# Setting the minimum optical phonon frequency of NbSe2 (single layer) through the biaxial strain in its plane

The task is to find the biaxial strain in its plane at which NbSe2 (single layer) has a minimum optical phonon frequency of 127 cm⁻¹, within 1 cm⁻¹, using PBEsol in GPAW 26.7.0. Calculations are available only at the following settings: 0, +1.2, +2.4 and +3.6 %.

A first run is made at 0 %. It gives 130 cm⁻¹. A value that is too high at an extreme setting leaves one direction open. The search moves to +2.4 %, which gives 124 cm⁻¹. By a linear estimate, the target lies at about +1.2 %. The next run uses the nearest available setting, +1.2 %, and gives 127 cm⁻¹. The target of 127 cm⁻¹ is thus met within the tolerance, and the search stops here.